To find the biaxial strain in the (11-20) plane at which Ba3CaRu2O9 (P-3m1) has an in-plane stress of −5.555 GPa (within 0.500 GPa), calculations were run with PET-OMAD-S using UPET. Within this data set, results can only be looked up at -2, -1, +1 and +2 %.

The first setting tried is −1 %, and the result is −2.497 GPa.

The value so far is too high. Since more stretching needs more tensile stress, the next run uses −2 %, which gives −5.298 GPa.

That lies close enough to the target of −5.555 GPa, so no further runs are needed.